Locating the wanted ionisation energy among films that contain aluminium

Goal: an ionisation energy of 5.61 eV, within 0.05 eV, among 9 films that contain aluminium. One candidate per run, calculated with PBEsol in Quantum ESPRESSO.

The table lists the band gap for each candidate, taken from earlier calculations.

\begin{tabular}{lrrr}
\hline
candidate & crystal structure & film & band gap (eV) \\
\hline
Al4AsP3(11-20) & R3m & 9.8 Å & 0.808 \\
Al5Ga2N7(110) & – & 11 Å, Ga at the surface & 2.436 \\
AlCuSe2(110) & I-42d & 5.9 Å & 0.631 \\
AlBN2(010) & Cm & 4.0 Å & 1.048 \\
AlInS3(11-20) & R3c & 9.4 Å & 1.359 \\
YAl2InN4(010) & – & 12 Å, Y at the surface & 0.955 \\
AlGaAsP(11-20) & – & 8 Å, As at the surface & 0.983 \\
AlP(11-20) & wurtzite & 5.8 Å & 1.233 \\
Al2In2As3P(010) & Cm & 8.2 Å & 1.122 \\
\hline
\end{tabular}

For films that contain aluminium, the ionisation energy is mostly higher where the band gap is larger, according to earlier results. The next candidate is chosen on this basis.

Starting with AlCuSe2(110), the result is 5.49 eV. Too low. A candidate with a larger band gap is next, Al4AsP3(11-20) (0.808 eV), which gives 5.58 eV. This crystal is the one sought, and the search ends.